Goal: find, among 9 crystals that contain zirconium, a crystal whose formation energy is within 0.100 eV/atom of -0.567 eV/atom. The formation energy of each candidate is calculated separately with PBEsol in GPAW.

The following table gives the known mean atomic mass of every candidate.

| candidate | structure | mean atomic mass (u) |
|---|---|---|
| ZrNiPt2Si4 | Pm | 82 |
| ZrTiO4 | P-4m2 | 34 |
| KScZr2O6 | Amm2 | 36 |
| Zr2NiPtSn2 | R3m | 112 |
| SrZrSeO2 | P4/mmm | 58 |
| ZrNi2IrSi4 | Pm | 64 |
| Zr2W3Si4 | C2/m | 94 |
| ZrHf3S8 | I-42m | 74 |
| Zr3TeSe3S2 | R3 | 78 |

Among crystals that contain zirconium, a higher mean atomic mass has mostly gone with a higher formation energy in earlier results, and the search uses this as a guide.

1. Candidate 1, ZrHf3S8, yields -1.391 eV/atom.
2. Below target, so the search moves to ZrNiPt2Si4, with a higher mean atomic mass (82 u), and obtains -0.536 eV/atom.

This value matches the target of -0.567 eV/atom within the tolerance, so the search ends with this crystal.